Tuning the mean nearest-neighbour distance of Mg3Zn2O5 (R-3m) by biaxial strain in the (0001) plane

Using MACE-MPA-0+D3(BJ) in MACE, I searched for the biaxial strain in the (0001) plane at which Mg3Zn2O5 (R-3m) has a mean nearest-neighbour distance of 2.107 Å, within 0.003 Å. Calculations are possible at -4.5, -3, -1.5 and 0 % only, and at no other setting.

At 0 %, the first run gives 2.117 Å. The current value is too high. From physics, stretching a crystal usually moves its atoms apart. The next setting is therefore -3 %, and there the value is 2.086 Å. Drawing a straight line through the last two points puts the target at about -1.0 %. At -1.5 %, the closest available setting, the result is 2.101 Å. Neither -1.5 % nor 0 % gives a result within the tolerance, although 2.107 Å lies between the two, and no setting lies between them. I report -1.5 % as the closest, at 2.101 Å. A straight line through both results meets 2.107 Å at about -0.9 %.